Setting the maximum zone-centre phonon frequency without LO shift of Al2BN3 (single layer) by varying the biaxial strain in its plane

The task is to find the biaxial strain in its plane at which Al2BN3 (single layer) has a maximum zone-centre phonon frequency without LO shift of 1054 cm⁻¹, to within 10 cm⁻¹. Each run uses PBEsol in GPAW. Runs can only be done at -2, -1, +1 and +2 %. Nothing in between is available.

At +1 %, the first calculation yields 1099 cm⁻¹.

This is too high, and a single run does not show which way to go. A second run at +2 % gives 1048 cm⁻¹. This lies within the tolerance, and the search ends.